The question here is at which strain along [11-20] under uniaxial stress the minimum direct gap of Zr2HfSe3S3 (P3m1) reaches 1.40 eV, within 0.02 eV. Calculations with r2SCAN+rVV10 in VASP 6.6.1 answer it. For the crystal structures, a relaxation with another method, r2SCAN+D3(BJ), was done first. Since the calculations can only be done at -4.5, -3, -1.5 and 0 %, the question really comes down to which of these settings gets closest.

At 0 %, the starting point, the result is 1.53 eV.

Starting at an extreme setting has a useful consequence here: the value was too high, so every remaining candidate lies on the same side. The next run used -3 % and returned 1.23 eV.

A linear estimate from the last two runs suggests -1.3 %. I ran the nearest available setting, -1.5 %, and got 1.39 eV.

That is within the tolerance, so the search stops here.